Calculations with r2SCAN+D4 in the unnamed code are performed on one candidate at a time to find which of 15 selenium-doped crystals has a maximum gap near the Fermi level of 1.57 eV, within 0.10 eV.

The following table lists the candidates together with their distance to the site's neighbours, taken from earlier calculations.

```
candidate,crystal structure,defect,mean distance to neighbours (Å)
Zn2In2S5,R3m,"Se-doped, cell of 36 atoms",2.33
In2S3,R-3c,"Se-doped, cell of 40 atoms",2.71
ZnO,rock salt,"Se-doped, cell of 54 atoms",2.36
Ga3AsP2,Cm,"Se-doped, cell of 36 atoms",2.53
Al2In2SbAs3,Pmm2,"Se-doped, cell of 32 atoms",2.66
SbS2,–,"Se-doped, sheet, cell of 30 atoms",2.55
InGaZnO4,R3m,"Se-doped, cell of 28 atoms",2.23
CuInS2,I-42d,"Se-doped, cell of 32 atoms",2.68
LaCuO2,R-3m,"Se-doped, cell of 32 atoms",2.08
Mg2SiO4,spinel,"Se-doped, cell of 28 atoms",2.12
Ag3AsS4,Pmn2_1,"Se-doped, cell of 32 atoms",2.58
ZnAl2O4,spinel,"Se-doped, cell of 28 atoms",2.31
In3AsP2,P3m1,"Se-doped, cell of 24 atoms",2.74
CaCu2S2,P-3m1,"Se-doped, cell of 45 atoms",2.48
AlIn4As2P3,R3m,"Se-doped, cell of 30 atoms",2.72
```

In earlier results for selenium-doped crystals, crystals with a larger distance to the site's neighbours were mostly found to have a smaller maximum gap near the Fermi level, and this was taken into account in choosing the next candidate.

1. The first candidate is Se-doped In3AsP2, for which a maximum gap near the Fermi level of 0.47 eV is obtained.
2. The value is too low, and Se-doped CaCu2S2, having a smaller distance to the site's neighbours of 2.48 Å, is therefore examined. It gives 1.65 eV.

The target of 1.57 eV is reached within the tolerance, and the search was completed after two runs with this crystal.